The question here is at which strain along [100] under uniaxial stress the transverse strain of ZrO2 (Pca2_1) reaches 0.4 %, within 0.1 %. I answer it with calculations using PBEsol in ABINIT 10.8.3. Runs are possible only at the following settings: -2.4, -1.2, +1.2 and +2.4 %.

First run: at -2.4 %, the value is 0.7 %. So far the result is too high. It is known that a crystal that is stretched in one direction usually shrinks across it. That points to -1.2 % as the next setting, and it gives 0.3 %. This meets the target of 0.4 % within the tolerance, which ends the search. By interpolation, the value would be exactly 0.4 % near -1.50 %.